To find which of 12 crystals of space group R3m has an effective electron mass of 0.055 mₑ, within 0.010 mₑ, we run SCAN calculations in VASP 6.6.1 on one candidate at a time. The structures used here come from an earlier relaxation with r2SCAN, a different method. We start from the minimum direct gap values of the candidates, which come from earlier calculations:

| candidate | minimum direct gap (eV) |
|---|---|
| Al4CdAs4S | 2.0 |
| Al5B2As7 | 0.7 |
| Si9Ge | 1.8 |
| Zn3GaInO6 | 0.8 |
| ScH3C3O6 | 4.1 |
| K4ZnAsP | 1.2 |
| K4BeAsP | 1.4 |
| ZnCd3Te3Se | 0.7 |
| GaBAsP | 1.5 |
| GaIn4AsP4 | 0.4 |
| AlIn4As3P2 | 0.4 |
| Al4CdAs4Te | 1.1 |

In earlier results for crystals of space group R3m, the effective electron mass mostly rises with the minimum direct gap, so a larger minimum direct gap points to a larger effective electron mass. This guides our choice. Candidate one is ZnCd3Te3Se, and its effective electron mass is 0.080 mₑ. Too high. We pick a crystal with a smaller minimum direct gap, GaIn4AsP4 (0.4 eV), and get 0.061 mₑ. That matches 0.055 mₑ closely enough, and we have found our crystal.